Share of Na replaced by Li and the density of Na (hcp)

We seek the share of Na replaced by Li for which the calculated density of Na (hcp) equals 0.71 g/cm³ within 0.02 g/cm³. All runs use PBEsol in VASP. Runs can be carried out at 0, 33.3, 83.3 and 100 %, and at no other setting.

The search starts at 0 %. The result there is 1.05 g/cm³. An extreme setting was used first, and the value it produced is above the target. Because no setting lies further out, the search proceeds inward to 33.3 %, which gives 0.95 g/cm³. The change was in the right direction but too small. Going on to 83.3 % gives 0.70 g/cm³. This is within the tolerance, so the search ends.